Locating a given substitution energy among germanium-doped crystals

Out of 10 germanium-doped crystals, the search looks for one with a substitution energy of 2.89 eV ± 0.07 eV. Each candidate is calculated in turn with r2SCAN in VASP.

The table below lists, for each candidate, the change in volume per atom obtained in earlier calculations.

```json
[
  {"candidate": "ZnO", "crystal structure": "zinc blende", "defect": "Ge-doped, cell of 32 atoms", "change in volume (%)": 1.610},
  {"candidate": "SrSiO3", "crystal structure": "cubic perovskite", "defect": "Ge-doped, cell of 40 atoms", "change in volume (%)": 1.524},
  {"candidate": "Al5InSb6", "crystal structure": "Pm", "defect": "Ge-doped, cell of 24 atoms", "change in volume (%)": -1.934},
  {"candidate": "Al3Cu2", "crystal structure": "P-3m1", "defect": "Ge-doped, cell of 30 atoms", "change in volume (%)": 0.810},
  {"candidate": "Sr4As2O", "crystal structure": "I4/mmm", "defect": "Ge-doped, cell of 35 atoms", "change in volume (%)": 0.445},
  {"candidate": "MgGa2SnAs4", "crystal structure": "I-42m", "defect": "Ge-doped, cell of 32 atoms", "change in volume (%)": 0.903},
  {"candidate": "AlGaSbAs", "crystal structure": "R3m", "defect": "Ge-doped, cell of 28 atoms", "change in volume (%)": 0.920},
  {"candidate": "Pb6SeS5", "crystal structure": "P2/m", "defect": "Ge-doped, cell of 24 atoms", "change in volume (%)": -0.473},
  {"candidate": "LuAl2BiO6", "crystal structure": "R3", "defect": "Ge-doped, cell of 40 atoms", "change in volume (%)": -0.770},
  {"candidate": "B3AsP2", "crystal structure": "Pmm2", "defect": "Ge-doped, cell of 24 atoms", "change in volume (%)": 4.731}
]
```

The search draws on a tendency seen in earlier results for germanium-doped crystals, where those with a larger change in volume per atom mostly also have a higher substitution energy. The first candidate is Ge-doped LuAl2BiO6, with a substitution energy of 1.14 eV. Too low, so the search moves to a larger change in volume per atom. Ge-doped ZnO, with 1.610 %, gives 2.09 eV. This result is too low. A crystal with a larger change in volume per atom is therefore next. This is Ge-doped B3AsP2, with a change in volume per atom of 4.731 %. It gives 2.90 eV. The result is close enough to 2.89 eV, so this is the crystal that was looked for. The search took three runs.